The aim here is to find, among 15 films that contain tellurium, one with an ionisation energy of 6.1 eV to within 0.1 eV. Each candidate gets its own HSE06@PBE calculation in GPAW 26.7.0, one after the other. Before these calculations, we relaxed all structures with PBEsol.

For each candidate, the band gap is known from calculations done before. The values are:

| candidate | crystal structure | film | band gap (eV) |
|---|---|---|---|
| Zn2TeSe(11-20) | R3m | 6.2 Å | 2.45 |
| MgZnTe2(11-20) | R3m | 4.4 Å | 3.39 |
| Ge4SnTe5(010) | Cm | 8.4 Å | 0.83 |
| SrTe(110) | rock salt | 14.0 Å | 2.29 |
| LiBiTeSe(100) | Pmn2_1 | 6.7 Å | 1.07 |
| GeSnTeSe(11-20) | R3m | 6.3 Å | 0.70 |
| Te8Se(100) | C2 | 3.7 Å | 1.63 |
| Ge4Te2SeS(010) | Cm | 4.0 Å | 1.10 |
| GeSn2Te2Se(11-20) | P3m1 | 6.4 Å | 0.63 |
| ZnCd3HgTe5(010) | Cm | 6.8 Å | 2.09 |
| Cd2TeSe(11-20) | P3m1 | 13.3 Å | 1.81 |
| K4TeC4S3N4(010) | – | 13 Å, Te at the surface | 4.62 |
| ZnTe(10-10) | wurtzite | 3.7 Å | 3.06 |
| BiSb3Te4Se2(010) | Cm | 4.2 Å | 1.92 |
| ZnCdTe2(11-20) | R3m | 4.4 Å | 2.91 |

Previous calculations on films that contain tellurium show a pattern: where the band gap is larger, the ionisation energy is mostly higher as well. This steers our choice.

We began with GeSn2Te2Se(11-20), whose ionisation energy comes out at 4.6 eV.

Since we fell short, the next candidate is MgZnTe2(11-20), whose band gap is larger at 3.39 eV. It comes out at 6.1 eV.

This crystal meets the target of 6.1 eV, which completes the search.